## Finding the pressure that gives GePb5C4 (R3m) a chosen lattice parameter a

At which pressure does the lattice parameter a of GePb5C4 (R3m) come to 3.6749 Å, within 0.0040 Å? We determine this with LDA in CP2K 2026.2. Calculations are possible at 0, 1.5, 3 and 6 GPa and at no intermediate or further settings.

The first run, at 3 GPa, gives 3.7122 Å.

The current result is too high. It is known that pressure usually shortens the lattice parameters. The search accordingly steps to 6 GPa, where the value becomes 3.6769 Å.

The result meets the target within the tolerance, and the search stops after two runs.